## Crystals of space group C2/m: looking for a given shear modulus

We are looking for a crystal among 8 crystals of space group C2/m whose shear modulus is 42.65 GPa, give or take 3.00 GPa. Each candidate is calculated separately with r2SCAN in the unnamed code. Earlier calculations give the volume per atom for each of the candidates, as listed below.

| candidate | volume per atom (Å³) |
|---|---|
| Mg6TeSe5 | 21.47 |
| Sc2InCu3O6 | 13.06 |
| Hf2Nb4C3 | 14.77 |
| Y2Sc3AlN6 | 12.01 |
| Y2Sc3InN6 | 12.69 |
| GeSn2Te4 | 31.55 |
| GeSn3O8 | 11.35 |
| Y2Sc3GaN6 | 12.21 |

We can use a trend from earlier results here. For crystals of space group C2/m, those with a larger volume per atom mostly have a lower shear modulus.

1. Our first candidate, Y2Sc3AlN6, gives a shear modulus of 131.47 GPa.
2. That is too high, so we move to a crystal with a larger volume per atom: Mg6TeSe5, at 21.47 Å³. It gives 43.12 GPa.

This crystal meets the target of 42.65 GPa within the tolerance, so we stop after two runs.